**Adjusting the share of Ga replaced by Al to obtain a target volume per atom for Ga2O3 (R-3c)**

The aim was to find the share of Ga replaced by Al at which the volume per atom of Ga2O3 (R-3c) reached 8.8 Å³ within 0.1 Å³. This was determined from PET-MAD-S 1.6 calculations in UPET. The grid of settings comprised 0, 25, 50, 75 and 100 % only.

Starting at 0 %, we obtained 9.7 Å³. A value that was too high came from the first run, which used an extreme setting. The remaining settings all lay on one side, so 50 % was taken next, with a result of 9.1 Å³. A linear estimate from the last two runs placed the target near 75 %, so the next run was made at 75 %, the closest available setting. It gave 8.8 Å³. This was within the tolerance, and the search ended.